# The band gap of crystals that contain nitrogen: locating a crystal with a wanted value

Among 12 crystals that contain nitrogen, the one with a band gap of 2.3 eV is to be found, to within 0.2 eV. The candidates are calculated one at a time in the unnamed code with r2SCAN. The shortest interatomic distance of each candidate is known from earlier calculations and is listed in the following table.

```
candidate    structure  shortest distance (Å)
VN           rock salt                  2.052
HfN          rock salt                  2.263
TaN              P-62m                  2.041
AlN        zinc blende                  1.892
Li3N            P6/mmm                  1.928
AlN           wurtzite                  1.888
GaN        zinc blende                  1.948
TiN          rock salt                  2.117
YN           rock salt                  2.448
GaN           wurtzite                  1.946
TaN          rock salt                  2.198
Cu3N             Pm-3m                  1.893
```

For crystals that contain nitrogen, the shortest interatomic distance and the band gap have mostly moved in opposite directions in earlier results: a larger shortest interatomic distance went with a smaller band gap. The next candidate is chosen on this basis.

A value of 0.0 eV is obtained for TiN, the first candidate. This result is too low, so a crystal with a smaller shortest interatomic distance is chosen next: AlN (zinc blende), whose shortest interatomic distance is 1.892 Å. It gives 3.9 eV. A straight line through the last two results puts the target at a shortest interatomic distance of about 1.984 Å. Of the remaining candidates, GaN (zinc blende) comes nearest, with 1.948 Å, and gives 2.2 eV. With this crystal the target is reached, so no further candidates need to be calculated.